## On the strain along [010] under uniaxial stress at which AlGa2N3 (Imm2) attains a set volume per atom

Target: a volume per atom of 11.395 Å³ for AlGa2N3 (Imm2), within 0.010 Å³, reached by adjusting the strain along [010] under uniaxial stress. Each run is a PET-OMat-S calculation in UPET. Runs are restricted to the settings -1, 0, +1 and +2 %.

At +2 %, the first result is 11.494 Å³. The value so far is too high. Since stretching a crystal usually gives it more volume, 0 % was run next. It gave 11.370 Å³.

The target lies between the results at 0 % and +2 %. Next, +1 % is run, between the two, giving 11.434 Å³. A target of 11.395 Å³ falls between the results of the adjacent settings 0 % and +1 %. Both miss the tolerance. The best available is 0 %, at 11.370 Å³. The target is reached at about +0.4 % on a straight line between the two results.